## Finding the biaxial strain in the (001) plane that gives BaSrTi2O6 (P4mm) a chosen volume per atom

This search looks for the biaxial strain in the (001) plane that gives BaSrTi2O6 (P4mm) a volume per atom of 12.66 Å³, to within 0.03 Å³. Each run is a PBEsol calculation in Quantum ESPRESSO 7.5. Calculations are available only at -1.5, 0, +1.5 and +3 %.

The first run, at 0 %, gives 12.26 Å³. So far the value was too low. The search moved to +1.5 % because stretching a crystal usually gives it more volume. This run gave 12.45 Å³. A linear estimate from the last two runs puts the target near +3.2 %. The closest setting is +3 %, which gives 12.67 Å³. The result lies within the tolerance. No further runs were needed.